**Finding the strain along [100] under uniaxial stress that brings Rb2PtS2 (Immm) to a chosen minimum direct gap**

We look for the strain along [100] under uniaxial stress that brings the minimum direct gap of Rb2PtS2 (Immm) to 3.033 eV, within 0.005 eV, using HSE06@PBE calculations in GPAW 26.7.0. We take the structures as relaxed with PBE and do not relax them again. We can compute the crystal only at -3.6, -2.4, -1.2 and 0 %.

The first run, at 0 %, gives 2.908 eV. The search starts at an extreme setting, and the value there is too low. That leaves only one direction to go. Setting -2.4 % comes next and yields 3.023 eV. The last step went the right way but not far enough, so we move on to -3.6 %. It gives 3.035 eV. This result lies close enough to the target of 3.033 eV, and the search ends after three runs.

Every run mentioned so far appears in the table below, listed in the order it took place.

```
strain (%)  minimum direct gap (eV)
0                             2.908
-2.4                          3.023
-3.6                          3.035
```